This section determines the biaxial strain in the (001) plane at which MgZnS2 (P-4m2) attains a mean nearest-neighbour distance of 2.3910 Å, with a tolerance of 0.0007 Å. All runs use SevenNet-l3i5 in SevenNet 0.13.0. The settings open to calculation are -0.75, 0, +0.75 and +1.5 %.

We begin at 0 %. The result is 2.3955 Å.

The value so far is too high. It is known that stretching a crystal usually moves its atoms apart. The next setting is therefore -0.75 %, on the side this points to. It gives 2.3908 Å.

This meets the target of 2.3910 Å within the tolerance. The search stops after two runs.

An interpolation between the runs places the exact value of 2.3910 Å near -0.718 %.